We searched among 10 crystals that contain germanium for one with a minimum direct gap of 3.17 eV, within 0.09 eV, calculating the minimum direct gap of one candidate at a time with AM05 in Quantum ESPRESSO 7.5. The mean nearest-neighbour distance of each candidate was already known from earlier calculations and is listed below.

| candidate | mean nearest-neighbour distance (Å) |
|---|---|
| HfGeO4 (P-4m2) | 1.9313 |
| Mg2GeO4 (spinel) | 1.8727 |
| BaGeO3 (Amm2) | 1.9647 |
| GeO2 (I4_1/amd) | 1.8754 |
| Sc2HfGeO7 (Cm) | 1.8808 |
| GeSiC2 (P-4m2) | 1.9159 |
| ZnCdGe2O6 (R3) | 1.9333 |
| HfGeO4 (P-42_1m) | 1.9335 |
| GeO2 (P3_221) | 1.7557 |
| CsGeBr3 (cubic perovskite) | 2.9886 |

For crystals that contain germanium, earlier results indicated that a larger mean nearest-neighbour distance mostly went with a smaller minimum direct gap. We used this to choose among the candidates.

For the first candidate, GeO2 (I4_1/amd), the calculation gave 2.82 eV. Since the value was below the target, the search moved to a smaller mean nearest-neighbour distance with GeO2 (P3_221), at 1.7557 Å, which gave 3.43 eV. According to a straight line through the two latest points, the target corresponded to a mean nearest-neighbour distance near 1.8067 Å. We chose Mg2GeO4, whose mean nearest-neighbour distance of 1.8727 Å came closest, and obtained 3.18 eV. This crystal fell within the tolerance, so the search was complete after three runs.